**Searching among films that contain boron for a chosen surface energy**

The search covers 13 films that contain boron, with the goal of a surface energy of 3.477 J/m² within 0.100 J/m². One candidate at a time is calculated with PBEsol, run in GPAW 26.7.0.

For each candidate, the mean nearest-neighbour distance has been computed before. The following table lists these values.

| candidate | crystal structure | film | mean nearest-neighbour distance (Å) |
|---|---|---|---|
| AlBBiAs(11-20) | R3m | 7.9 Å | 2.2142 |
| BN(110) | zinc blende | 3.8 Å | 1.4823 |
| BAs(110) | zinc blende | 11.8 Å | 2.0414 |
| Al2B3P5(010) | Cm | 5.1 Å | 2.0122 |
| AlB2Sb2As(11-20) | P3m1 | 3.8 Å | 2.1586 |
| CoWB(001) | Pnma | 6.6 Å | 2.1234 |
| V3B2(100) | P4/mbm | 11.4 Å | 2.0389 |
| AlInBAs3(100) | Imm2 | 7.6 Å | 2.3039 |
| CoB(100) | Pnma | 10.2 Å | 1.9326 |
| YB2C2(101) | P4/mbm | 5.8 Å | 1.6826 |
| LiBC(11-20) | P6_3/mmc | 5.5 Å | 1.7094 |
| GaBSbAs(11-20) | R3m | 7.7 Å | 2.1899 |
| YB12(001) | Fm-3m | 3.7 Å | 1.7383 |

In earlier results for films that contain boron, candidates with a larger mean nearest-neighbour distance have mostly had a lower surface energy. This is used here to narrow the choice.

1. The search starts with GaBSbAs(11-20). Its calculated surface energy is 0.774 J/m².
2. Since the last result is too low, YB12(001) is chosen next for its smaller mean nearest-neighbour distance of 1.7383 Å. The calculation gives 3.789 J/m².
3. To bring the value down toward the target, we move to a larger mean nearest-neighbour distance with CoB(100), whose mean nearest-neighbour distance is 1.9326 Å. Its result is 3.532 J/m².

That value is close enough to the target of 3.477 J/m², so this crystal is the one sought.